The target for ScIn3O6 (R3) is a lattice parameter a of 5.3353 Å, within 0.0200 Å. The setting to find is the share of In replaced by Ga, and PBEsol calculations in Quantum ESPRESSO 7.5 are used for it. Only a fixed set of settings can be run here: 0, 33.3, 66.7 and 100 %.

Run one is at 0 % and yields 5.4484 Å. Too high on the first run, at the edge of the range. Only one direction is left to search. With 33.3 %, the result is 5.3342 Å. Close enough to the target of 5.3353 Å. The search ends after two runs. For exactly 5.3353 Å, interpolation between the runs gives roughly 33.0 %.